Among 12 crystals of space group I-4, one with a transverse speed of sound of 3.1 km/s is sought, within 0.1 km/s. The transverse speed of sound comes from PBEsol runs in GPAW 26.7.0, one candidate after the other.

Each candidate's mean nearest-neighbour distance is already known from earlier calculations, as listed below.

```
candidate    mean nearest-neighbour distance (Å)
LiIn2AgTe4                                 2.745
Al2CuAuSe4                                 2.429
AlSbO4                                     1.781
GaCuHg2S4                                  2.350
Li2ZnSiS4                                  2.236
AlPO4                                      1.579
Mg2SiPbP4                                  2.369
Be2SiGeP4                                  2.193
MgZn4S5                                    2.333
Ga4Ge2SeS                                  2.443
YPS4                                       2.175
AlCdAgHgTe4                                2.693
```

Earlier results for crystals of space group I-4 show that those with a larger mean nearest-neighbour distance mostly have a lower transverse speed of sound. This guides the choice of candidate. The search starts with AlSbO4, which gives 2.0 km/s. That is too low, so the next candidate has a smaller mean nearest-neighbour distance: AlPO4, at 1.579 Å. It gives 3.1 km/s. That matches 3.1 km/s within the tolerance. The search stops after two runs.